Setting the mean nearest-neighbour distance of Si4GeSn (Imm2) by adjusting the biaxial strain in the (001) plane

Using LDA in GPAW, I searched for the biaxial strain in the (001) plane at which Si4GeSn (Imm2) has a mean nearest-neighbour distance of 2.3838 Å, within 0.0010 Å. Runs were only possible at -2.25, -1.5, -0.75 and 0 %, so the answer is limited to those points.

First try: 0 %, which gives 2.4062 Å. Here the physics helps: stretching a crystal usually moves its atoms apart. With the current value too high, the search moves to -0.75 %, giving 2.3986 Å.

From a linear estimate through the last two runs, the target should be near -2.21 %. The closest available setting, -2.25 %, gives 2.3837 Å. Close enough: the result is within tolerance, and three runs were needed in total.